The question is which of 8 crystals of the NiAs type has a volume per atom of 32.4 Å³, within 0.9 Å³. It is answered by calculating the volume per atom of the candidates one by one, with PBEsol in VASP. The table below gives the known mean atomic mass of all candidates.

```
candidate  mean atomic mass (u)
PbSb                     164.48
NaI                       74.95
TiSe                      63.42
GaN                       41.87
BaTe                     132.47
LaI                      132.91
ZnO                       40.69
IrS                      112.14
```

For crystals of the NiAs type, the mean atomic mass and the volume per atom have mostly risen together in earlier results: a higher mean atomic mass went with a larger volume per atom. The next candidate is chosen on this basis.

To begin with, the volume per atom of TiSe is calculated. It is 16.5 Å³. A higher mean atomic mass should bring the value up, so IrS is chosen, with 112.14 u. Its result is 14.9 Å³. The result for IrS has moved away from the target, against the rule of thumb. So mean atomic mass is not all that counts, and the search is continued. A higher mean atomic mass should bring the value up, so PbSb is chosen, with 164.48 u. Its result is 31.9 Å³. The crystal that was sought has thus been found.